The question taken up next concerns SiH9C3Cl (P2_1/m): which pressure gives it a lattice parameter c of 6.347 Å, to within 0.070 Å? It is settled by calculations with r2SCAN+D3(BJ) in the unnamed plane-wave code. Calculations are available at 0, 2, 4 and 8 GPa and at no other settings.

The first run, at 8 GPa, gives 5.875 Å. It is known that pressure usually shortens the lattice parameters. Given a value that is too low, the search turns to 2 GPa, where the result is 6.209 Å. According to a straight line through the two most recent results, the target lies at about −0.5 GPa. Since the nearest setting available is 0 GPa, the next run is made there and gives 6.534 Å. The neighbouring settings 0 GPa and 2 GPa bracket the target of 6.347 Å, yet neither result lies within the tolerance. The closer of the two is 2 GPa, with 6.209 Å. A straight line between the two results reaches the target at about 1.2 GPa.

Each of the runs discussed so far appears in the table that follows, arranged in order of execution.

```json
[
  {"pressure (GPa)": 8, "c (Å)": 5.875},
  {"pressure (GPa)": 2, "c (Å)": 6.209},
  {"pressure (GPa)": 0, "c (Å)": 6.534}
]
```